**A search over biaxial strain in the (001) plane for a given density in Ga5Sb2As3 (Cm)**

For Ga5Sb2As3 (Cm), we look for the biaxial strain in the (001) plane that brings the density to 5.42 g/cm³, allowing a tolerance of 0.01 g/cm³. Each run is a calculation with MACE-MPA-0 in MACE. We should keep in mind that runs can only be made at the following settings: -3.6, -2.4, -1.2 and 0 %.

A first run at 0 % yields 5.21 g/cm³. The value so far is too low. Since stretching a crystal usually lowers its density, the next setting should lie on the side this indicates, and so we take -2.4 %, which gives 5.36 g/cm³. From a linear estimate based on the last two runs, the target should lie near -3.4 %. The run at -3.6 %, as close as the settings allow, gives 5.43 g/cm³. That lies within the tolerance of the target, so the search ends here.